# A screen of films with (10-11) faces for a given density of states near the Fermi level

We search among 12 films with (10-11) faces for one with a density of states near the Fermi level of 0.441 states/eV per atom. A difference of 0.050 states/eV per atom is allowed. Each candidate is calculated in turn with PBEsol in the unnamed code. Earlier calculations give the mean nearest-neighbour distance of each candidate. The table below lists them.

| candidate | crystal structure | film | mean nearest-neighbour distance (Å) |
|---|---|---|---|
| ThAg2(10-11) | P6/mmm | 10.3 Å | 2.88 |
| Fe2Ni3(10-11) | R-3m | 6.4 Å | 2.38 |
| Pt4Os(10-11) | R-3m | 4.8 Å | 2.55 |
| BaSi2(10-11) | P6/mmm | 14.5 Å | 2.68 |
| CrB2(10-11) | P6/mmm | 9.6 Å | 1.84 |
| Ta6Nb(10-11) | R-3 | 8.2 Å | 2.71 |
| Hf5V2B14(10-11) | – | 15 Å, V at the surface | 1.99 |
| ThCu2(10-11) | P6/mmm | 10.1 Å | 2.61 |
| FeNi2Pt2(10-11) | R-3m | 6.9 Å | 2.45 |
| Mo2O3(10-11) | R-3c | 9.7 Å | 1.99 |
| HfB2(10-11) | – | 15 Å, Hf at the surface | 2.01 |
| Ag4Au2Pd21(10-11) | – | 11 Å, Au at the surface | 2.69 |

Earlier results hold a useful hint for films with (10-11) faces. Those with a larger mean nearest-neighbour distance tend to have a higher density of states near the Fermi level. So the mean nearest-neighbour distance guides the search.

The first candidate is Fe2Ni3(10-11). Its density of states near the Fermi level comes out as 1.228 states/eV per atom. The result is too high. A crystal with a smaller mean nearest-neighbour distance should help. We choose CrB2(10-11), at 1.84 Å, and get 0.482 states/eV per atom. With this crystal the search is complete.